## Searching among crystals that contain boron for a set value of estimated Vickers hardness

This search covers 14 crystals that contain boron. The target is an estimated Vickers hardness of 6 GPa, within 1 GPa. PBEsol calculations in Quantum ESPRESSO are run for one candidate at a time. The bulk modulus of each candidate is known from earlier calculations. The values are listed below.

```
candidate  structure  bulk modulus (GPa)
AlBN2            R3m              252.78
AlBP2           P3m1              108.40
AlB2PN2        I-4m2              216.68
GaBP2           P3m1              112.42
InB2AsP2        P3m1               95.49
B4PN3             Pm              286.49
Al3BN4         P-43m              231.35
GaBAs2         P-4m2               96.73
AlBN2           P3m1              252.39
AlBAs2          P3m1               90.67
InBP2           P3m1               88.33
B4SbAs3        P-43m              129.25
GaBN2           P3m1              245.49
Al2BP3          Imm2              103.89
```

For crystals that contain boron, earlier results link the bulk modulus and the estimated Vickers hardness. Where the bulk modulus is higher, the estimated Vickers hardness is mostly higher. This guides the selection. The first candidate is AlBN2 (R3m). Its estimated Vickers hardness comes out as 21 GPa. The result exceeds the target. So we choose GaBP2, whose bulk modulus is lower at 112.42 GPa. Its result is 12 GPa. The value is above the target. The next candidate needs a lower bulk modulus. InBP2 has 88.33 GPa and gives 7 GPa. This is the crystal that was looked for. No further candidates need to be checked.